## Identifying a crystal with a given Fermi velocity among crystals of space group Cmmm

We search 9 crystals of space group Cmmm for one with a Fermi velocity of 7.2 ×10⁵ m/s within 0.2 ×10⁵ m/s, calculating Fermi velocity with LDA in SIESTA 5.4.2 for one candidate at a time. From earlier calculations, the candidates have the following volumes per atom:

```
candidate  volume per atom (Å³)
AuRh3                     14.16
TaSi                      15.08
HfW2N                     14.05
TiAl2W                    14.94
AlCo2Mo                   11.84
TaMo3                     15.60
AuPd3                     14.76
TaMo                      16.02
Cu3Ir                     12.05
```

The selection is guided by earlier results for crystals of space group Cmmm: in these, volume per atom and Fermi velocity mostly increase together.

Initial candidate: HfW2N, with 3.7 ×10⁵ m/s.

The value falls short of the target. TaMo, whose volume per atom is larger at 16.02 Å³, is calculated next. It gives 7.4 ×10⁵ m/s.

As this result lies within tolerance of the target value, this crystal is the one sought.